### Finding the thickness of a hydrogen-capped film with (110) faces that gives SiGe (zinc blende) a target electron affinity

We want the electron affinity of SiGe (zinc blende) to come to 3.266 eV, give or take 0.030 eV, and we look for the thickness of a hydrogen-capped film with (110) faces that does this. Each run is an r2SCAN calculation in VASP. Keep in mind that the structures were not relaxed with the same method: the relaxation was done with PBEsol. Keep in mind that runs are possible only at 3.9, 5.9, 7.9 and 9.8 Å.

We begin with 5.9 Å, which gives 3.086 eV.

We are below the target and need a second point to find the direction. At 7.9 Å the result is 3.253 eV. That is within the tolerance, and the search ends here.